### Tuning the energy above the undeformed crystal of Cu3N (Pm-3m) by uniaxial strain along z

We seek the uniaxial strain along z that brings the energy above the undeformed crystal of Cu3N (Pm-3m) to 4.1 meV/atom. The tolerance is 0.6 meV/atom. Calculations use PBEsol in the unnamed code. Calculations are available only at -3, -2.4, -1.8, -1.2 and −0.6 %.

The first run, at −0.6 %, gives 0.4 meV/atom. So far the value is too low. The next setting is −1.2 %, chosen because the energy rises as the crystal is deformed further. It gives 1.8 meV/atom. This moves toward the target but falls short. At −2.4 %, further on, the result is 7.3 meV/atom. Since the target lies between the runs at −2.4 % and −1.2 %, we choose −1.8 %. It gives 4.1 meV/atom. The result lies within the tolerance. The search ends after four runs.